# Screening crystals of space group Cmmm that contain oxygen by their net spin moment per atom

We want a crystal with a net spin moment per atom of 0.242 μB, give or take 0.010 μB, from a set of 9 crystals of space group Cmmm that contain oxygen. Each candidate gets its own LDA calculation in VASP.

Here is the density of states near the Fermi level of each candidate, from earlier calculations.

```
candidate  DOS within 0.2 eV of the Fermi level (states/eV per atom)
MoSnO4                                                         0.490
VMnO4                                                          0.522
MnMoO4                                                         0.502
CoPt3O6                                                        0.318
VFeO4                                                          0.745
MnGeO4                                                         0.103
NbVO4                                                          0.600
TiVO4                                                          0.492
VCrO4                                                          0.436
```

Among crystals of space group Cmmm that contain oxygen, a higher density of states near the Fermi level has mostly gone with a smaller net spin moment per atom in earlier results. That guides the choice here.

For CoPt3O6, the first candidate, the calculation gives 0.291 μB. Since the result is too high, we turn to MoSnO4, which has a higher density of states near the Fermi level (0.490 states/eV per atom). It gives 0.282 μB. That is too high, so next is a crystal with a higher density of states near the Fermi level. This is VMnO4, at 0.522 states/eV per atom, and it gives 0.453 μB. The result for VMnO4 moved away from the target, against the rule of thumb. So the density of states near the Fermi level is not all that counts. Since the result is too high, we turn to VFeO4, which has a higher density of states near the Fermi level (0.745 states/eV per atom). It gives 0.235 μB. That fits the target of 0.242 μB. The crystal is found after four runs.